Matching a target density within crystals that contain antimony

Sought is a crystal among 13 crystals that contain antimony whose density lies within 0.200 g/cm³ of 4.455 g/cm³. Calculations use PBE in GPAW 26.7.0, one candidate after another.

Each candidate's mean atomic mass is listed here:

<table>
<tr><th>candidate</th><th>structure</th><th>mean atomic mass (u)</th></tr>
<tr><td>B3SbAs2</td><td>Imm2</td><td>50.67</td></tr>
<tr><td>AuSbSe2</td><td>P3m1</td><td>119.17</td></tr>
<tr><td>AlSb3As4</td><td>Pmm2</td><td>86.49</td></tr>
<tr><td>AgSbF4</td><td>R-3m</td><td>50.94</td></tr>
<tr><td>Re3MoSb2S4</td><td>Pm</td><td>102.63</td></tr>
<tr><td>GeSb</td><td>P4/mmm</td><td>97.19</td></tr>
<tr><td>InAuSb2</td><td>C2/m</td><td>138.83</td></tr>
<tr><td>AlGaSbAs</td><td>Pc</td><td>73.35</td></tr>
<tr><td>In8Sb3P5</td><td>Pm</td><td>89.92</td></tr>
<tr><td>AlIn5Sb6</td><td>Cm</td><td>110.97</td></tr>
<tr><td>Al2Ga2Sb3As</td><td>R3m</td><td>79.20</td></tr>
<tr><td>In8Sb3As5</td><td>Cm</td><td>103.65</td></tr>
<tr><td>ReMoSbS2</td><td>Pm</td><td>93.61</td></tr>
</table>

To choose the next candidate, use the trend seen earlier for crystals that contain antimony: those with a higher mean atomic mass mostly have a higher density.

Candidate one, InAuSb2, has a density of 9.046 g/cm³.

Since the value is too high, the search moves to a lower mean atomic mass. The choice is AlGaSbAs (73.35 u), which gives 4.555 g/cm³.

Match found. The search is complete after two runs.